## Films with (11-20) faces with a chosen ionisation energy

Using VASP with HSE03, the ionisation energy is calculated for one of 12 films with (11-20) faces after another, until one comes within 0.04 eV of 5.88 eV. All calculations start from structures that had already been relaxed with r2SCAN.

Here are the candidates together with their band gap, as found in earlier calculations.

| candidate | crystal structure | film | band gap (eV) |
|---|---|---|---|
| SnPb4TeS4(11-20) | R3m | 4.2 Å | 1.7 |
| Ge4SnTe4Se(11-20) | R3m | 8.4 Å | 1.0 |
| AlGaPN(11-20) | P3m1 | 3.5 Å | 3.2 |
| ZnHgTeSe(11-20) | P3m1 | 8.6 Å | 1.7 |
| Cd2HgTeS2(11-20) | P3m1 | 6.4 Å | 2.0 |
| AlGaIn3P5(11-20) | R3m | 8.1 Å | 1.9 |
| CdHgSeS(11-20) | R3m | 4.2 Å | 2.2 |
| MgZnO2(11-20) | R3m | 4.8 Å | 3.3 |
| SnPb4Te3S2(11-20) | R-3m | 4.4 Å | 1.6 |
| ScCuTe2(11-20) | P3m1 | 8.5 Å | 1.6 |
| InSb(11-20) | wurtzite | 4.6 Å | 1.8 |
| Al2In3As5(11-20) | R3m | 6.3 Å | 0.9 |

The choice here is guided by earlier results for films with (11-20) faces, where a larger band gap has mostly come with a higher ionisation energy.

The search starts with ScCuTe2(11-20), which gives 5.30 eV. The value falls short, so the search turns to CdHgSeS(11-20), whose band gap is larger at 2.2 eV. Its result is 6.07 eV. From a straight line through the last two points, the target corresponds to a band gap of roughly 2.1 eV. Among the remaining crystals, Cd2HgTeS2(11-20) with 2.0 eV comes closest. It gives 5.84 eV. This crystal is within the tolerance, and the search is complete.